Target: a net spin moment per atom of 0.169 μB for In2CoCu (P-6m2), within 0.003 μB. Parameter: pressure. Method: revPBE in SIESTA. Geometry relaxation had been carried out with PBEsol and was not repeated here. Only the settings 0, 3, 6, 9 and 12 GPa can be run.

The search starts at 0 GPa, with a result of 0.244 μB. Because the first run was made at an end setting and gave a value above the target, the search can continue on one side only. The next run uses 3 GPa and gives 0.221 μB. A straight line through the last two points meets the target at about 9.8 GPa, so the next run is at 9 GPa, the nearest available setting. It gives 0.177 μB. Continuing in the same direction, a run at 12 GPa gives 0.160 μB. Settings 9 GPa and 12 GPa are adjacent among those available, and the target of 0.169 μB lies between their results. Neither result is within the tolerance. The closest is that of 9 GPa, at 0.177 μB. Linear interpolation between the two results reaches 0.169 μB at about 10.4 GPa.

A complete list of the runs, in order of execution, follows.

```
pressure (GPa)  net moment per atom (μB)
0                                  0.244
3                                  0.221
9                                  0.177
12                                 0.160
```